# Strain along [0001] under uniaxial stress needed to reach a target transverse strain in Ga2In2SbAs3 (R3m)

For Ga2In2SbAs3 (R3m), the question is which strain along [0001] under uniaxial stress gives a transverse strain of 0.391 %, within 0.040 %. Calculations with WC, run in SIESTA, are used to answer it. The runs were limited to -1.5, -0.75, +0.75 and +1.5 %, and any answer has to be chosen from among these settings.

A first calculation at +0.75 % yields -0.168 %. The value so far is too low. Since a crystal that is stretched in one direction usually shrinks across it, the next setting to try is -1.5 %, which gives 0.373 %. That result is close enough to the target of 0.391 %, and no further runs are needed.